For Ga2In2SeS3 (single layer), the share of Ga replaced by Al was varied to bring the band gap to 1.863 eV, within 0.010 eV. Each run was an LDA calculation in GPAW 26.7.0. The crystal structures used here had been relaxed beforehand with r2SCAN. Calculations could be done only for the settings 0, 25, 50, 75 and 100 %, and no values between or beyond these were available.

At 75 %, the first calculation gave 1.896 eV.

The value was above the target. Since one run could not show the direction, a second run was made at 50 %, which gave 1.823 eV. The results for 50 % and 75 %, two neighbouring settings, bracketed 1.863 eV, but neither was close enough. The search therefore ended without a match. 75 % was the closest, giving 1.896 eV, and a straight line between the two points crossed the target near 64 %.